The task is to find, among 10 crystals of space group R3m that contain sulfur, one with a minimum direct gap of 1.723 eV, within 0.050 eV. Candidates are calculated one by one with r2SCAN+rVV10 in VASP. The table lists the volume per atom of each candidate from earlier calculations.

| candidate | volume per atom (Å³) |
|---|---|
| MgHgS2 | 21.682 |
| GeSnTeS | 26.148 |
| WSeS | 19.273 |
| BiAsTe2S | 28.622 |
| SnPb4TeS4 | 27.118 |
| HfSeS | 23.627 |
| GeS | 20.439 |
| GeSb2Te3S | 29.227 |
| GaInS2 | 23.740 |
| MoS2 | 18.008 |

For crystals of space group R3m that contain sulfur, volume per atom and minimum direct gap mostly move in opposite directions in earlier results. A larger volume per atom thus points to a smaller minimum direct gap. This rule is limited to crystals of space group R3m that contain sulfur.

1. For the first candidate, SnPb4TeS4, the minimum direct gap is 0.450 eV.
2. Below target. We move to a smaller volume per atom and calculate WSeS, at 19.273 Å³. This gives 1.846 eV.
3. The last two results, joined by a straight line, suggest a volume per atom of about 19.964 Å³. Next is GeS, whose volume per atom of 20.439 Å³ comes nearest. It gives 0.512 eV.

The search ends without a match. The results so far and the search rule place the wanted volume per atom between 19.273 Å³ and 20.439 Å³. None of the untried candidates falls in that range. The closest result was 1.846 eV, for WSeS.